This search finds the biaxial strain in the (0001) plane that brings the density of Fe4Si3Ge (R3) to 6.89 g/cm³, with a tolerance of 0.01 g/cm³. All runs were done with PBE in CP2K 2026.2. Keep in mind that the calculations are available at 0, +1, +2 and +3 % and at no other settings.

We start at +2 %. This gives 6.70 g/cm³.

The current value is too low, and stretching a crystal usually lowers its density. This points to 0 % as the next setting. The run gives 6.89 g/cm³.

This is acceptably close to the target of 6.89 g/cm³, so the search is complete.